Calculations with PBEsol in VASP 6.6.1 were used to find the strain along [001] under uniaxial stress at which Pb3Te2S (I4/mmm) has a volume per atom of 30.334 Å³, within 0.060 Å³. The answer has to be looked for among -2.4, -1.2, 0, +1.2 and +2.4 %, since runs are possible at these settings only.

The search was started at 0 %, where 30.971 Å³ was obtained.
The run so far gave a value that is too high, and stretching a crystal usually gives it more volume. This points towards −1.2 %, which was run next and gave 30.648 Å³.
A straight line through the last two results gives about −2.4 % for the target. The nearest available setting is −2.4 %, which gave 30.323 Å³.
The target of 30.334 Å³ is met within the tolerance, so no further runs were needed.